Calculations with HSE03 in VASP 6.6.1 are used to determine the biaxial strain in the (0001) plane at which the band gap of MgGeN2 (P3m1) equals 0.95 eV, within 0.01 eV. The geometries used here had been relaxed with PBE. Runs can be performed at -1, -0.5, 0, +0.5 and +1 %, and at no other setting.

A first calculation at 0 % gives 1.00 eV. Too high so far. The direction cannot be inferred from a single run, so the next run is at -0.5 %, with a result of 1.06 eV.

From a straight line through the two latest runs, the target lies at about +0.42 %. The nearest setting available is +0.5 %. It gives 0.95 eV. This meets the target within the tolerance. In total, three runs were needed.